Screening crystals that contain yttrium for a target value of bulk modulus

This section follows a search among 12 crystals that contain yttrium for a bulk modulus of 211.7 GPa, within 7.0 GPa, in which the candidates are calculated one at a time with r2SCAN+D3(BJ) in the unnamed plane-wave code. For each of the candidates, the mean nearest-neighbour distance has been determined in previous calculations. The values are as follows.

\begin{tabular}{lrr}
\hline
candidate & structure & mean nearest-neighbour distance (Å) \\
\hline
YIO & P4/nmm & 2.61 \\
LaYI2O2 & Imma & 2.65 \\
YI & P-3m1 & 3.11 \\
YSc2AlN4 & I4/mmm & 2.14 \\
YSc2InN4 & P2/m & 2.28 \\
YScInN3 & P3m1 & 2.31 \\
YTlO3 & R32 & 2.22 \\
Y2O3 & P-3m1 & 2.26 \\
YSc2InN4 & I4/mmm & 2.30 \\
YSc2GaN4 & I4/mmm & 2.17 \\
YBiS2O & P4/nmm & 2.46 \\
YScAlN3 & P3m1 & 2.21 \\
\hline
\end{tabular}

Earlier results for crystals that contain yttrium show that those with a larger mean nearest-neighbour distance mostly have a lower bulk modulus. This guides the choice among the candidates. The search starts with YTlO3, and the result is 143.0 GPa. Being too low, this points towards a smaller mean nearest-neighbour distance. The candidate YSc2AlN4, with a mean nearest-neighbour distance of 2.14 Å, gives 207.6 GPa. With this value inside the tolerance, the crystal in question has been found.